# Locating the share of Se replaced by S that yields a desired lattice parameter a for GaSb3Te2Se4 (Cm)

The aim is a lattice parameter a of 18.2019 Å (tolerance 0.0800 Å) for GaSb3Te2Se4 (Cm), to be reached by varying the share of Se replaced by S. Calculations use vdW-DF-C09 in SIESTA. No setting other than 0, 25, 50, 75 and 100 % can be sampled.

We start at 100 % and obtain 17.4118 Å. The opening run at the edge of the range produced a value that is too low. With one side excluded, the search continues at 75 %, which yields 18.2093 Å. The search ends at 75 %, where the result of 18.2093 Å matches 18.2019 Å within tolerance, after two runs.